### Choosing the share of Zn replaced by Cd to tune the volume per atom of MgZn5O6 (P3m1)

Question: which share of Zn replaced by Cd gives MgZn5O6 (P3m1) a volume per atom of 14.918 Å³, to within 0.200 Å³? Runs with MACE at the MACE-MPA-0 level settle it. No setting other than 0, 20, 60, 80 and 100 % can be run.

A first calculation at 20 % yields 13.055 Å³. That is too low, and one run does not show which way to go, so a second run follows at 80 %. It gives 15.391 Å³.

From a straight line through the last two runs, the estimate is 68 %. The run at 60 %, nearest to it, gives 14.568 Å³. No setting meets the target. 60 % and 80 % are neighbouring settings whose results bracket 14.918 Å³, but neither is within tolerance. The closest is 60 %, with 14.568 Å³, and a straight line between the two reaches the target at about 69 %.